At what biaxial strain in the (11-20) plane does the band gap of AlBN2 (R3m) come to 2.960 eV (within 0.009 eV)? To find out, we ran LDA calculations in FLEUR MaX-R8.1. Before these calculations, all structures were relaxed with PBEsol. The available settings are -3, -2, -1 and 0 %, and no others can be run.

At 0 %, the first calculation gives 3.042 eV. With the first run at one end of the range and its value too high, the remaining choices all lie on one side. Running -2 % gives 2.961 eV. That lands within the tolerance, so we are done after two runs.